The search covers 10 crystals of space group R-3m, looking for a volume per atom of 10.59 Å³ give or take 0.40 Å³. Each candidate is calculated in turn, with LDA in VASP 6.6.1.

The table lists the mean atomic mass of each candidate, which is already known.

```
candidate  mean atomic mass (u)
CoNiGe4                   68.02
Hg2SeS                   128.05
Hf3N2                    112.70
CuBi                     136.26
Sc4C3                     30.84
GaAlAs2                   61.64
ScAl2GaN4                 28.08
LiAlTe2                   72.28
Mg2Cu3Au                  72.70
Si3Ge                     39.22
```

Earlier results suggest a rule for crystals of space group R-3m. Those with a higher mean atomic mass mostly show a larger volume per atom, and the next candidate is picked accordingly.

1. The search starts with CuBi, whose volume per atom comes out at 20.54 Å³.
2. Since the value is too high, GaAlAs2 is chosen for its lower mean atomic mass of 61.64 u. Its result is 18.15 Å³.
3. Too high. The next candidate should have a lower mean atomic mass, so ScAl2GaN4 (28.08 u) is tried. It gives 9.11 Å³.
4. Linear estimate from the last two results: a mean atomic mass of about 33.57 u. The closest remaining candidate is Sc4C3, at 30.84 u. It gives 15.30 Å³.

The search stops here without a result. The target was 10.59 Å³. Going by the rule and the values gathered, the mean atomic mass should lie between 28.08 u and 30.84 u, yet no candidate still to be tried falls within those bounds. ScAl2GaN4 came closest, at 9.11 Å³.